The strain normal to the plane of Hf2Ti2CrC5 (R-3m) should come to −0.65 %, within 0.10 %. I searched for the biaxial strain in the (0001) plane that does this, using PET-OMat-S in UPET 0.3.1. We can only run it at -2, -1, +1 and +2 %.

The starting point was +2 %, which gave −1.26 %. The value is too low. From physics, a crystal that is stretched in a plane usually gets thinner across it. So the next run uses −1 %. The result is 0.63 %. A straight line through the last two runs reaches the target at about +1.0 %. The nearest available setting is +1 %. It gave −0.62 %. This lies within the tolerance of the target. The search took three runs.